**Biaxial strain in the (100) plane required for a given band gap of Ba2TaAlO6 (P4/mmm)**

This entry determines the biaxial strain in the (100) plane at which the band gap of Ba2TaAlO6 (P4/mmm) reaches 0.73 eV, within 0.01 eV, using vdW-DF-C09 calculations in SIESTA. The crystal structures had been relaxed with PBEsol before these calculations. The data cover the settings -2, -1, 0, +1 and +2 % and no others.

At 0 %, the starting point, the result is 0.78 eV. The result exceeds the target. To find the direction, a second run follows at -2 % and yields 0.73 eV. That result meets the target of 0.73 eV within the tolerance, so no further runs are needed.